For TaNbAg2O6 (R3), the biaxial strain in the (0001) plane is varied until the band gap comes to 2.08 eV within 0.02 eV. Method: r2SCAN, program: VASP. Relaxation of the structures had been done with PBEsol in advance. Calculations can be carried out at -2, -1, 0, +1 and +2 % and at no other settings.

The search begins at 0 %, which gives 1.96 eV.
The value is below the target. A second run at +1 % is made to find the direction and gives 2.08 eV.
The value is within the tolerance, and the search was stopped here, after two runs.